**Matching a target density within crystals that contain titanium**

I looked for a crystal among 10 crystals that contain titanium whose density is 9.088 g/cm³, allowing 0.200 g/cm³ either way, using r2SCAN in the unnamed code on one candidate at a time.

The candidates and their mean atomic masses, which are already known:

```
candidate           mean atomic mass (u)
HfTi3Si3Ge (Pm)                       60
KLuTi2O6 (Amm2)                       41
Ti2Ta5SiC6 (R3m)                      79
HfTi2 (C2/m)                          91
Ti2VC3 (P-3m1)                        30
TiWPC (R3m)                           69
Hf2Ti2NbC4N (Imm2)                    61
TiO2 (C222_1)                         27
Ba2HfTiSe6 (Fm-3m)                    97
TiZnCS (R3m)                          39
```

The choice is guided by earlier results for crystals that contain titanium, where a higher mean atomic mass has mostly come with a higher density. I start with HfTi3Si3Ge, which gives 6.367 g/cm³. The value falls short, so the next candidate is Ti2Ta5SiC6, with the higher mean atomic mass of 79 u. I get 11.133 g/cm³. The last two results define a straight line that reaches the target at a mean atomic mass of about 71 u. Of the candidates not yet calculated, TiWPC (69 u) is closest, and its result is 8.957 g/cm³. This is the crystal I was looking for.